The task is to find the strain along [001] under uniaxial stress at which AlGaIn2Sb2As2 (Cm) has a volume per atom of 28.472 Å³, to within 0.020 Å³. Calculations with PET-OMat-S+D3(BJ), performed in UPET, provide the answer. Each run must use one of the following settings: -1.6, -0.8, 0, +0.8 and +1.6 %.

The run at 0 % serves as a starting point and gives 28.585 Å³.

Because the current value is too high and stretching a crystal usually gives it more volume, the setting is moved accordingly. The run at −1.6 % gives 28.372 Å³.

A linear estimate from the last two runs places the target near −0.85 %. We therefore run at −0.8 %, the closest setting available, and obtain 28.476 Å³.

With this value the target of 28.472 Å³ is met within the tolerance, and the search is finished.